Problem: which of 12 crystals of space group I-4 has a minimum direct gap of 2.73 eV, to within 0.10 eV? We calculate the minimum direct gap with r2SCAN in GPAW, one candidate at a time. The crystal structures had been relaxed with PBEsol before these calculations. The mean atomic mass is already known for every candidate and is listed below.

\begin{tabular}{lr}
\hline
candidate & mean atomic mass (u) \\
\hline
Cd4HgS5 & 81 \\
Cd4HgSe5 & 105 \\
MgAu2SnS4 & 83 \\
BPS4 & 28 \\
AlInCdTe4 & 109 \\
MgAg2SnS4 & 61 \\
NaLi3H8N4 & 7 \\
Cd4HgTe5 & 129 \\
Ga2CdS4 & 54 \\
ScAl2GaN4 & 28 \\
MgGaInTe4 & 103 \\
ZnIn2Se4 & 87 \\
\hline
\end{tabular}

Previous results for crystals of space group I-4 indicate that the minimum direct gap is mostly smaller when the mean atomic mass is higher. That helps us choose among the candidates. For ScAl2GaN4, the first crystal we calculate, the minimum direct gap is 3.93 eV. The value exceeds the target, so Cd4HgS5, with a higher mean atomic mass of 81 u, comes next and gives 1.21 eV. From the last two results, a linear estimate gives a mean atomic mass of about 51 u. Among the crystals not yet calculated, Ga2CdS4 is closest with 54 u. Its result is 2.82 eV. This crystal matches the target of 2.73 eV, and the search ends after three runs.